## A search among crystals of space group Cmmm for a given density of states near the Fermi level

The search looks among 9 crystals of space group Cmmm for one with a density of states near the Fermi level of 0.37 states/eV per atom ± 0.02 states/eV per atom. Candidates are calculated one by one with r2SCAN+SOC in the unnamed code.

Values of mean nearest-neighbour distance from earlier calculations are available for all candidates and are shown in the following table.

| candidate | mean nearest-neighbour distance (Å) |
|---|---|
| Zr3TaC4 | 2.294 |
| NbMo | 2.767 |
| NbW | 2.784 |
| Zr4CN3 | 2.300 |
| TaRu | 2.703 |
| Ti4CN3 | 2.118 |
| ZrHfN | 2.242 |
| Hf4CN3 | 2.264 |
| ZrTaCo4Si4 | 2.333 |

The search draws on a trend seen earlier for crystals of space group Cmmm: a larger mean nearest-neighbour distance mostly comes with a higher density of states near the Fermi level.

For TaRu, the first candidate, the density of states near the Fermi level comes out at 0.80 states/eV per atom. Too high. Next is Ti4CN3, whose mean nearest-neighbour distance is smaller at 2.118 Å. Result: 0.36 states/eV per atom. This is the crystal the search was looking for.